### Finding the biaxial strain in the (001) plane that sets the volume per atom of CoNi2RuSi8 (P2/m)

This search determines the biaxial strain in the (001) plane that brings the volume per atom of CoNi2RuSi8 (P2/m) to 13.520 Å³ (tolerance 0.020 Å³). Each run is a PET-OMat-S calculation in UPET. Runs are available only at -4.5, -3, -1.5 and 0 %.

Run 1 at 0 %: 13.690 Å³. The current value is too high, and stretching a crystal usually gives it more volume. This points to −1.5 % as the next setting. It gives 13.531 Å³. The result matches the target of 13.520 Å³ within the tolerance, so the search stops after two runs.